We have 10 crystals that contain arsenic and want the one whose mean nearest-neighbour distance is 2.49 Å, give or take 0.02 Å. Each candidate is calculated separately with PET-OMAD-S in UPET.

Here are the candidates with their mean atomic mass, which is known beforehand.

```
candidate          mean atomic mass (u)
Al2Ga4AsP2N3 (C2)                 42.65
Al5As2PN2 (R3m)                   34.37
AlSbAsP (P3m1)                    63.66
In2AsP (Imma)                     83.88
In4CdAs4S (R3m)                   90.34
Sr2Ca2As2O (Cmm2)                 60.18
Al3GaAs2P2 (R3m)                  45.31
B3Sb2As (Imm2)                    58.48
Bi2SbAs (Pm)                     153.66
Al2InAs2P (I-4m2)                 58.27
```

Earlier results for crystals that contain arsenic show that those with a higher mean atomic mass mostly have a larger mean nearest-neighbour distance. That is a useful guide when choosing the next candidate.

First up is Al3GaAs2P2, with a mean nearest-neighbour distance of 2.39 Å. Too low. A higher mean atomic mass should help, so Al2InAs2P is next, with a mean atomic mass of 58.27 u, and it gives 2.46 Å. Drawing a straight line through the last two points, the target sits near a mean atomic mass of 63.82 u. The closest remaining crystal is AlSbAsP, at 63.66 u, which gives 2.49 Å. So this crystal is the one, found after three runs.